# Finding the biaxial strain in the (100) plane that gives SiO2 (rutile) a target in-plane stress

Runs with PBE+D4 in CP2K are used to find the biaxial strain in the (100) plane at which the in-plane stress of SiO2 (rutile) equals -5.810 GPa within 1.000 GPa. Calculations are available only at the following settings: -2, -1, +1 and +2 %.

We start at +1 % and obtain 5.491 GPa.

The value so far is too high. Since more stretching needs more tensile stress, the next run moves to -2 %, which gives -11.280 GPa.

The linear estimate from the last two runs is about -1.0 %. We take -1 %, the nearest setting available, and obtain -5.472 GPa.

This meets the target: at -1 % the value is -5.472 GPa, after three runs.